## Finding a crystal with a given formation energy among crystals of space group Im-3m that contain iridium

The aim was to find, among 8 crystals of space group Im-3m that contain iridium, a crystal with a formation energy of -0.4031 eV/atom within 0.0200 eV/atom. Calculations used PET-OMAD-S in UPET 0.3.1, one candidate after another.

Earlier calculations give the volume per atom of every candidate. These values are listed below.

```json
[
  {"candidate": "Sc3AlIr4", "volume per atom (Å³)": 15.43},
  {"candidate": "AlGa3Ir4", "volume per atom (Å³)": 13.65},
  {"candidate": "Y4CuIr3", "volume per atom (Å³)": 19.49},
  {"candidate": "Al4Rh3Ir", "volume per atom (Å³)": 13.16},
  {"candidate": "Al4RhIr3", "volume per atom (Å³)": 13.29},
  {"candidate": "Y4Cu3Ir", "volume per atom (Å³)": 19.79},
  {"candidate": "ScAl3Ir4", "volume per atom (Å³)": 14.03},
  {"candidate": "Al3GaIr4", "volume per atom (Å³)": 13.45}
]
```

Among crystals of space group Im-3m that contain iridium, a larger volume per atom mostly goes with a higher formation energy, according to earlier results. This trend guided the search.

For Al4RhIr3, the first candidate, the formation energy is -0.9691 eV/atom. To raise the result, we chose Y4Cu3Ir, whose volume per atom is larger (19.79 Å³). This gives -0.3942 eV/atom. Y4Cu3Ir meets the target with -0.3942 eV/atom, after two runs.